Target: band gap of TaNbO5 (P2_1/m) equal to 4.62 eV, tolerance 0.02 eV. Variable: strain along [010] under uniaxial stress. Method: PBE0@PBE. Program: GPAW 26.7.0. Prior to these calculations, all structures were relaxed with PBE. Runs are available only at the following settings: -2.4, -1.2, 0, +1.2 and +2.4 %.

Starting at 0 %, the result is 4.35 eV.

Result too low. To establish the direction, the next run is at −2.4 %: 4.62 eV.

This is within the tolerance, and the search ends.